Crystals that contain hafnium: identification of a crystal with a specified volume per atom

Calculations with PBE in VASP were performed for one candidate at a time, to identify which of 10 crystals that contain hafnium has a volume per atom of 10.8 Å³ within 0.3 Å³.

The mean atomic mass of each candidate, known beforehand, is listed below.

```
candidate,structure,mean atomic mass (u)
HfCr2Ge2,P2/c,85.5
Hf3WSi5Ge3,P2,89.8
HfTiGaCuO6,R3,45.6
ZrHfCr2N4,Cmmm,53.7
ZrHf3V2,Fd-3m,121.4
ScHf3Al12,P4mm,56.5
Hf3NbN4,Cmmm,85.6
Hf2VC3,C2/m,74.0
HfAu2,I4/mmm,190.8
HfAl,P4/mmm,102.7
```

The choice of candidates relied on earlier results for crystals that contain hafnium, in which the volume per atom is mostly larger where the mean atomic mass is higher.

The first candidate is Hf3WSi5Ge3, with a volume per atom of 16.1 Å³. This is above the target, so a crystal with a lower mean atomic mass was chosen next: HfTiGaCuO6, whose mean atomic mass is 45.6 u. It gives 11.0 Å³. This crystal meets the criterion, and the search stops here.